Matching a desired Young's modulus within a set of crystals of space group R-3m that contain silver

Among 10 crystals of space group R-3m that contain silver, one with a Young's modulus of 53.18 GPa (tolerance 3.00 GPa) is sought. Candidates are calculated one after the other with PET-OMat-S in UPET 0.3.1.

For each candidate, the formation energy is already known from previous calculations. The values are:

```
candidate	formation energy (eV/atom)
CoCu2Ag	0.20
Li4InAgGe2	-0.26
Y2AlAg5	-0.28
Li4InAgPb2	-0.27
Li2ZnAg4Pb	-0.17
Li4InAgSn2	-0.32
Rb3Ag3As2	-0.34
Al2Cu5Ag	-0.12
Al2Cu3Ag3	-0.06
Ag4Pt	-0.02
```

For crystals of space group R-3m that contain silver, previous results indicate that the Young's modulus is mostly higher where the formation energy is higher. This trend is used to choose candidates.

For Al2Cu5Ag, the first crystal calculated, the result is 85.31 GPa.

This is too high, so a crystal with a lower formation energy is next: Y2AlAg5, whose formation energy is -0.28 eV/atom. It gives 21.35 GPa.

From a linear estimate through the last two results, the target lies near a formation energy of -0.20 eV/atom. The closest remaining candidate is Li2ZnAg4Pb, at -0.17 eV/atom, which gives 41.33 GPa.

The search ends here without a match. Based on the results so far and the rule that guided the search, the wanted crystal should have a formation energy between -0.17 eV/atom and -0.12 eV/atom, but none of the untried candidates falls in that range. The closest result came from Li2ZnAg4Pb, at 41.33 GPa.